# Searching films with (110) faces for a wanted ionisation energy

The question is which of 11 films with (110) faces has an ionisation energy of 4.668 eV, within 0.050 eV. It is answered by calculating the ionisation energy of the candidates one by one, with WC in SIESTA. The structures were not relaxed in these calculations. They had already been relaxed with PBEsol. The band gap of each candidate is known from earlier calculations and is listed in the following table.

| candidate | crystal structure | film | band gap (eV) |
|---|---|---|---|
| SiC(110) | zinc blende | 7.7 Å, H-capped | 1.970 |
| SiGe(110) | zinc blende | 3.9 Å, H-capped | 2.208 |
| MgSiAs2(110) | I-42d | 12.6 Å | 0.972 |
| LaTaN2O(110) | Fmmm | 8.4 Å | 1.087 |
| Sc3In2N5(110) | C2/m | 9.1 Å | 0.749 |
| HgS(110) | zinc blende | 6.3 Å | 1.225 |
| In2SbAs(110) | – | 9 Å, Sb at the surface | 0.726 |
| TiRhAs(110) | – | 8 Å, As at the surface | 0.167 |
| AlAs(110) | zinc blende | 14.1 Å | 0.774 |
| Ge3Sn(110) | C2/m | 8.0 Å, H-capped | 1.129 |
| In2AsP(110) | – | 9 Å, P at the surface | 1.000 |

In earlier results for films with (110) faces, crystals with a larger band gap mostly showed a higher ionisation energy. Candidates are therefore picked with this trend in mind. First, LaTaN2O(110) is calculated, and a value of 4.553 eV is found. A larger band gap should bring the value up, so HgS(110) is chosen, with 1.225 eV. Its result is 5.322 eV. By a linear estimate through the last two points, a band gap of about 1.108 eV would be needed. Of the candidates not yet calculated, Ge3Sn(110) comes nearest, at 1.129 eV, and its result is 4.652 eV. This result lies within the tolerance, and the search among the crystals is stopped here after three runs.